The question is at which share of Ga replaced by B the lattice parameter a of GaAs (zinc blende) reaches 5.428 Å, within 0.050 Å. This can be answered with calculations using PBE+D4 in VASP. Runs can be set up at 0, 25, 75 and 100 %, but not at any setting other than these.

I started at 100 %, which gives 4.766 Å. The first run used a setting at one end of the range, and its value came out too low. That leaves only the settings on one side, so the next run uses 25 %. It gives 5.444 Å. That is within tolerance of the target, so the search stops here. Between the runs, an interpolation gives about 26.8 % as the setting for exactly 5.428 Å.